Which of these 11 crystals of three elements has an effective hole mass of 0.798 mₑ, within 0.030 mₑ? We find out by calculating effective hole mass for one candidate after another with WC in GPAW 26.7.0.

For each candidate, the minimum direct gap is already known from earlier calculations, as shown in the table.

| candidate | minimum direct gap (eV) |
|---|---|
| TiSi5N8 (F-43m) | 3.2 |
| Zn3SeS2 (I-4m2) | 1.7 |
| LuGaO3 (cubic perovskite) | 3.8 |
| MgAl2S4 (spinel) | 2.5 |
| Ga3As2P (P3m1) | 0.7 |
| ZnGeP2 (I-42d) | 1.2 |
| GaAlSb2 (R3m) | 0.3 |
| HgPbTe2 (P6_3mc) | 0.5 |
| LuScO3 (P3m1) | 3.9 |
| YGaO3 (R-3c) | 3.8 |
| HfInAu (half-Heusler) | 0.8 |

So to pick the next candidate, we lean on what earlier results show for crystals of three elements: those with a larger minimum direct gap mostly have a larger effective hole mass.

Starting with Zn3SeS2, the result is 0.318 mₑ. Too low. Next is LuGaO3, whose minimum direct gap is larger at 3.8 eV, and it gives 0.772 mₑ. So the search stops here: this crystal is the one, found after two runs.